Calculations with MS2 in GPAW 26.7.0 are used to find, among 9 crystals of space group R3, one whose minimum direct gap equals 1.522 eV within 0.100 eV. One candidate is calculated at a time. Before the present calculations, each structure was relaxed with r2SCAN.

The following table gives the known mean atomic mass for all candidates.

| candidate | mean atomic mass (u) |
|---|---|
| LuAlGa2O6 | 44 |
| Ge7C5 | 47 |
| LuAlGa2S6 | 53 |
| Sc2GaInS6 | 47 |
| Sc3GaO6 | 30 |
| GaIn3O6 | 51 |
| Sc2GaInO6 | 37 |
| Ag3SBr | 87 |
| Si5Ge7 | 54 |

The choice of candidate is guided by earlier results for crystals of space group R3: where the mean atomic mass is higher, the minimum direct gap is mostly smaller. Calculated first, GaIn3O6 has a minimum direct gap of 1.653 eV. To bring the result down, a crystal with a higher mean atomic mass is chosen, namely LuAlGa2S6 at 53 u, and it yields 1.559 eV. The search therefore ends with this crystal, having required two runs in total.